The target is a surface energy of 3.188 J/m², within 0.100 J/m², among 9 films with (10-10) faces. The surface energy is obtained for one candidate at a time from PBEsol calculations in VASP. The mean nearest-neighbour distance of each candidate is known from earlier calculations and is listed below.

```
candidate,crystal structure,film,mean nearest-neighbour distance (Å)
YMg2(10-10),P6_3/mmc,5.2 Å,3.06
CsCdBr3(10-10),P6_3/mmc,13.2 Å,2.94
CoAg(10-10),R-3m,4.6 Å,2.41
ZrHfC2(10-10),R-3m,4.7 Å,2.15
ZnTe(10-10),wurtzite,3.7 Å,2.56
TaCo2(10-10),P6_3/mmc,4.1 Å,2.38
ZrV2N3(10-10),P-3m1,7.8 Å,1.97
Mg6Te5Se(10-10),P-3m1,3.6 Å,2.66
CsMgCl3(10-10),P6_3/mmc,12.5 Å,2.69
```

For films with (10-10) faces, earlier results indicate that the surface energy is mostly lower where the mean nearest-neighbour distance is larger. The choice of the next candidate follows this.

For ZrHfC2(10-10), the first candidate, the calculated surface energy is 4.217 J/m². As the value exceeds the target, the next candidate is chosen with a larger mean nearest-neighbour distance. This is CoAg(10-10) (2.41 Å), which yields 1.381 J/m². With the value too low, TaCo2(10-10) is chosen next for its smaller mean nearest-neighbour distance of 2.38 Å. Its result is 3.129 J/m². For TaCo2(10-10), the value of 3.129 J/m² falls within the tolerance, which concludes the search after three runs.